For Al3SbAs2 (P3m1), we search for the strain along [0001] under uniaxial stress that brings the uniaxial stress to 1.6 GPa within 0.2 GPa. Each run is a PET-MAD-S 1.6 calculation in UPET. Keep in mind that calculations can be run only at -1.5, -0.75, +0.75 and +1.5 %, so the answer has to be one of these settings.

We start at -1.5 % and obtain -1.7 GPa. The result so far is too low, and more stretching needs more tensile stress. On that basis the search continues with -0.75 %, which returns -0.9 GPa. From the last two runs, a linear estimate gives about +1.59 %. At +1.5 %, the nearest available setting, the result is 1.7 GPa. That is within tolerance: +1.5 % gives 1.7 GPa, against a target of 1.6 GPa.